Among 8 crystals that contain lanthanum, I searched for one whose bulk modulus equals 48.27 GPa to within 4.00 GPa, using PET-OMAD-S calculations in UPET, one candidate at a time. Earlier calculations provide the mean nearest-neighbour distance for each candidate, as listed in the following table.

| candidate | structure | mean nearest-neighbour distance (Å) |
|---|---|---|
| LaSc2N3 | P-3m1 | 2.3245 |
| La3PbTe4 | Pm-3m | 3.2027 |
| LaY3Al8 | P-4m2 | 2.9120 |
| La2Sc2Si3 | P-6m2 | 2.6761 |
| LaRu3B2 | P6/mmm | 2.3233 |
| La2InSi | Amm2 | 2.9571 |
| La2Al4Cu3Ag3 | Amm2 | 2.6816 |
| K3LaY2Te6 | C2/m | 3.1761 |

In earlier results for crystals that contain lanthanum, the ones whose mean nearest-neighbour distance is larger mostly have a bulk modulus that is lower. This trend, which I apply only within crystals that contain lanthanum, guided the choice.

For the first candidate, LaY3Al8, the calculation gives 71.90 GPa. The value is above the target. Moving to a larger mean nearest-neighbour distance, I calculated La2InSi, whose mean nearest-neighbour distance is 2.9571 Å, and found 60.56 GPa. Because this is too high, I picked K3LaY2Te6 next, with a larger mean nearest-neighbour distance (3.1761 Å). The calculation yields 27.59 GPa. I stopped the search at this point. The results and the search rule put the wanted mean nearest-neighbour distance between 2.9571 Å and 3.1761 Å, but no untried candidate lies in this interval. Of the crystals I computed, La2InSi came closest, at 60.56 GPa.